Finding a crystal with a given maximum zone-centre phonon frequency without LO shift among crystals that contain barium

Among 12 crystals that contain barium, we looked for one with a maximum zone-centre phonon frequency without LO shift of 653.63 cm⁻¹, allowing 10.00 cm⁻¹, and evaluated the candidates one by one with SevenNet-l3i5 in SevenNet.

The candidates and their known mean atomic mass are as follows.

```
candidate    structure  mean atomic mass (u)
Ba3ZrSnPbO9       Amm2                 64.87
BaZr2PbO6           Cm                 62.30
BaMgHfTiO6        Pmmm                 48.40
Ba2ClOF           Cmme                 69.02
Ba2TaSnO6       P4/mmm                 67.03
Ba2HfTiO6        Fm-3m                 59.70
Ba3TiSn2O9       P-3m1                 56.08
BaReBi2          I-4m2                185.38
Ba2InSbO6       P4/mmm                 60.72
Ba2HfPbO6       P4/mmm                 75.63
Ba2SrZr3O9       P-3m1                 52.00
BaZrAl2O6        I-42m                 37.85
```

Since crystals that contain barium with a higher mean atomic mass have mostly shown a lower maximum zone-centre phonon frequency without LO shift in earlier results, the candidates are chosen with this in mind.

The search began with BaMgHfTiO6, with a result of 795.62 cm⁻¹. Too high, so a higher mean atomic mass was needed next. Ba2HfPbO6, with a mean atomic mass of 75.63 u, yields 659.43 cm⁻¹. That is close enough to the target, 653.63 cm⁻¹, and the search ends with this crystal after two runs.